Goal: find the share of Cl replaced by Br that gives VCrCl6 (single layer) a maximum atomic spin moment of 3.240 μB, to within 0.006 μB. Each run is a PBEsol calculation in PySCF 2.15.1. We can only run the calculations at 0, 50, 83.3 and 100 %.

First run: 0 %, giving 3.121 μB. The first run used an end setting and gave a value that was too low. Only settings on one side remain. The next is 50 %, which gives 3.180 μB. That is closer, but not there yet. Going further, to 83.3 %, gives 3.222 μB. A straight line through the last two points gives about 98 %. The nearest available setting is 100 %. It yields 3.243 μB. This is within the tolerance, so the search ends.